Which of 13 tellurium-doped crystals has a substitution energy of 2.2 eV, within 0.2 eV? The substitution energy is calculated with r2SCAN+rVV10 in the unnamed code, one candidate at a time.

Each candidate's distance to the site's neighbours is known from earlier calculations and appears in the following table.

```
candidate,crystal structure,defect,mean distance to neighbours (Å)
Ga3Se2S,P3m1,"Te-doped, cell of 36 atoms",2.608
SrHBr,P4/nmm,"Te-doped, cell of 48 atoms",3.254
NiBr2,–,"Te-doped, sheet, cell of 36 atoms",2.606
BiFeO3,R3c,"Te-doped, cell of 30 atoms",2.236
SiC,P3m1,"Te-doped, cell of 40 atoms",2.128
ZnS,zinc blende,"Te-doped, cell of 32 atoms",2.775
CdSe,rock salt,"Te-doped, cell of 54 atoms",2.930
WS2,P6_3/mmc,"Te-doped, cell of 24 atoms",2.546
ScZrAgSe4,Imma,"Te-doped, cell of 56 atoms",2.836
ReW3SeS7,P3m1,"Te-doped, cell of 36 atoms",2.709
PbTiO3,P4mm,"Te-doped, cell of 40 atoms",2.495
BiAs2S4,P1,"Te-doped, cell of 28 atoms",2.943
In2SbAs,P-4m2,"Te-doped, cell of 32 atoms",2.940
```

For tellurium-doped crystals, earlier results show that the substitution energy is mostly lower when the distance to the site's neighbours is larger, so the next candidate is chosen with that in mind.

First up is Te-doped PbTiO3, with a result of 3.9 eV.

Too high, so the search moves to a larger distance to the site's neighbours. Te-doped ReW3SeS7, at 2.709 Å, gives 1.6 eV.

By a straight line through the last two results, the target lies at a distance to the site's neighbours of roughly 2.653 Å. Next is Te-doped Ga3Se2S (2.608 Å), with a result of 0.8 eV.

Against expectation, the value for Te-doped Ga3Se2S moves off target. Other factors besides distance to the site's neighbours play a part, and the search goes on. Since the value is too low, Te-doped WS2 follows, with its smaller distance to the site's neighbours of 2.546 Å. The result is 6.5 eV.

The result is too high. Next is Te-doped NiBr2, whose distance to the site's neighbours is larger at 2.606 Å, and it gives 2.3 eV.

Its result matches the target of 2.2 eV within the tolerance, and the search stops after five runs.